### Pressure needed for a given lattice parameter c of SnSiO4 (R-3m)

For SnSiO4 (R-3m), the pressure is adjusted until the lattice parameter c comes to 28.03 Å, within 0.03 Å. The lattice parameter c is calculated with r2SCAN in VASP 6.6.1. Runs are available only at 0, 2, 4 and 8 GPa.

The first run, at 2 GPa, gives 27.93 Å.

The last result was too low. The next setting was chosen on the side indicated by a known effect. That effect is that pressure usually shortens the lattice parameters. With 0 GPa, the value is 28.09 Å.

No setting meets the target of 28.03 Å. The two neighbouring settings 0 GPa and 2 GPa give results on either side of it. Both miss the tolerance. The best available setting is 0 GPa, which gives 28.09 Å. Linear interpolation puts the target near 0.7 GPa.